Looking through crystals of space group I-4m2 for the right elastic constant C44

Among 12 crystals of space group I-4m2, I'm looking for one whose elastic constant C44 comes to 26.8 GPa, within 4.0 GPa. Method: MACE-MPA-0 in MACE, one candidate per run. We already have the volume per atom for all candidates from earlier calculations:

| candidate | volume per atom (Å³) |
|---|---|
| Ga3AsP2 | 21.77 |
| CuAg2Sn | 17.82 |
| HfCdAs2O8 | 12.70 |
| TaAl2Cu | 15.30 |
| Si4Pb | 24.04 |
| Ag3Pd3Sb2 | 18.14 |
| CrMoB2 | 9.43 |
| SmFeNiSn2 | 20.57 |
| YCoCuP2 | 14.45 |
| AlB2PN2 | 9.30 |
| GeSnO4 | 12.62 |
| SrTaNiAs2 | 21.33 |

Among crystals of space group I-4m2, a larger volume per atom has mostly gone with a lower elastic constant C44 in earlier results, so the search uses that as a guide.

I started with HfCdAs2O8, which gives an elastic constant C44 of 47.8 GPa.

That's too high, so next is a crystal with a larger volume per atom: YCoCuP2, at 14.45 Å³. It gives 59.0 GPa.

Against the rule of thumb, YCoCuP2 moved away from the target. Volume per atom is a guide, not the whole story. Since the result was too high, the next candidate was chosen with a larger volume per atom. This was Ag3Pd3Sb2 (18.14 Å³), which gave 27.6 GPa.

This result fits, so this crystal is the answer and the search ends.